Question: at what pressure does the minimum direct gap of ScAlO3 (C2/c) reach 4.602 eV, within 0.004 eV? I answered this with r2SCAN calculations in the unnamed code. There are no runs outside 0, 4, 8 and 12 GPa, so intermediate settings cannot be checked.

Starting at 0 GPa gives 4.522 eV. Result of the first run is too low, and it was taken at the outermost setting. The search therefore continues on the only side left, with 8 GPa, giving 4.579 eV. A straight-line estimate through the last two runs gives about 11.2 GPa. Running the nearest setting, 12 GPa, yields 4.604 eV. This meets the target within the tolerance. Total: three runs.